## The mean nearest-neighbour distance of ZrWN2 (P-6m2) as a function of strain along [0001] under uniaxial stress

Our task is to find the strain along [0001] under uniaxial stress that brings the mean nearest-neighbour distance of ZrWN2 (P-6m2) to 2.203 Å, within 0.001 Å. Each trial is a calculation with PBE, run in VASP 6.6.1. The choice is restricted. Runs are possible at 0, +1, +2 and +3 %, and not at values in between.

A first calculation at 0 % gives 2.199 Å. Here the result is too low. Since stretching a crystal usually moves its atoms apart, we can tell where to look rather than guess. The next run uses +2 %, and it yields 2.207 Å. Drawing a straight line through the last two results, we expect the target near +1.0 %. We run at +1 %, the closest setting available, and obtain 2.203 Å. That value is near enough to the target, so we stop after three runs.